Goal for HfTiCrN3 (P3m1): find the biaxial strain in the (0001) plane that gives an in-plane stress of -7.891 GPa, to within 0.800 GPa. Runs are done in SevenNet at the SevenNet-0 level. We can set up runs at -2, -1, +1 and +2 % and at no other setting.

Run 1, at +2 %, yields 7.997 GPa. More stretching needs more tensile stress. With the value too high, that points to -1 % as the next setting. Result: -3.803 GPa. The last two runs, joined by a straight line, put the target near -2.0 %. Next is -2 %, the nearest available, with -7.503 GPa. Target reached, and the search ends after three runs.

The table gives every run from this search, in order of execution.

```
strain (%)  in-plane stress (GPa)
2                           7.997
-1                         -3.803
-2                         -7.503
```